## Screening crystals of four elements by Debye temperature

Of 8 crystals of four elements, we looked for one with a Debye temperature of 225.86 K to within 4.00 K, calculating the Debye temperature with PET-MAD-S 1.6+D3(BJ) in UPET 0.3.1 for one candidate at a time. The known mean atomic mass of all candidates is given below.

| candidate | structure | mean atomic mass (u) |
|---|---|---|
| In3CuP2Te2 | P-4m2 | 90.64 |
| BaZnPF | P4/nmm | 63.17 |
| Ga2CuAgSe4 | I-4 | 78.34 |
| Be3CdSeS3 | P3m1 | 39.32 |
| Zn3HgSe2S2 | Pmm2 | 77.35 |
| Al3GaSbAs3 | R3m | 62.15 |
| Mg2ZnCdTe4 | P-4m2 | 92.10 |
| NaIn2AgS4 | C2/m | 61.09 |

The choice was guided by earlier results for crystals of four elements: a higher mean atomic mass mostly went with a lower Debye temperature.

First, Zn3HgSe2S2 was calculated and gave 237.73 K.

To bring the value down, we picked Ga2CuAgSe4, with a higher mean atomic mass of 78.34 u, and obtained 226.68 K.

That matched the target of 225.86 K, so the search stopped after two runs.